The aim was to find the share of Ti replaced by Zr at which the lattice parameter c of Ti2CN (Pmmm) reached 9.0628 Å, within 0.0070 Å. This was determined by calculations with PBEsol in Quantum ESPRESSO 7.5. At no setting other than 0, 4.17, 8.33 and 16.67 % was a run possible.

Starting at 0 %, the calculation returned 9.0170 Å.

At the outermost setting, the first run had returned a value below the target. The search continued on the one remaining side with 4.17 %, which gave 9.0580 Å.

With this value inside the tolerance, the search was complete after two runs.